**Selecting from crystals of three elements by density**

Out of 14 crystals of three elements, one with a density of 12.2 g/cm³ is sought, within 0.2 g/cm³. Each candidate is calculated in turn with PBEsol in GPAW.

The mean atomic mass of every candidate is known beforehand:

```
candidate          mean atomic mass (u)
CaCo2S4 (spinel)                     41
AlSbO4 (P3_221)                      35
Al5InP6 (Cm)                         36
Mg3Zn2O5 (Immm)                      28
Hf5NbC3 (P31m)                      113
Cu5AgSn6 (P-3m1)                     95
NbSiC2 (P-3m1)                       36
HfSeS (R3m)                          97
Al3Ga5As8 (Cm)                       64
MgZn2Hg (Heusler)                    89
CuAsTe2 (P-4m2)                      98
Si22GeSn (P1)                        34
Al5SbAs4 (Imm2)                      56
Ni2TeSe (P-4m2)                      81
```

For crystals of three elements, earlier results show that the density is mostly higher where the mean atomic mass is higher. This helps in choosing which candidate to try.

The first calculation, for NbSiC2, gives 5.2 g/cm³.

Too low. The search moves to a higher mean atomic mass and takes Hf5NbC3 (113 u). Its result is 12.1 g/cm³.

The result meets the target value 12.2 g/cm³. This crystal is the one sought, found after two runs.